Tuning the lattice parameter b of ZrMo2N3 (Cmc2_1) by share of Mo replaced by W

Aim: to find the share of Mo replaced by W at which the lattice parameter b of ZrMo2N3 (Cmc2_1) reaches 14.9861 Å, within 0.0030 Å. Method: PBEsol calculations in VASP. The available settings are limited to 0, 25, 50, 75 and 100 %, and each run uses one of these.

Starting at 25 %, the calculation yields 14.9667 Å. With the result below the target and only one point available, a probe at 50 % follows and yields 14.9395 Å. The last two runs, joined by a straight line, place the target at about 7 %. At 0 %, the nearest setting available, the result is 14.9865 Å. That lies within the tolerance, and no further runs are needed.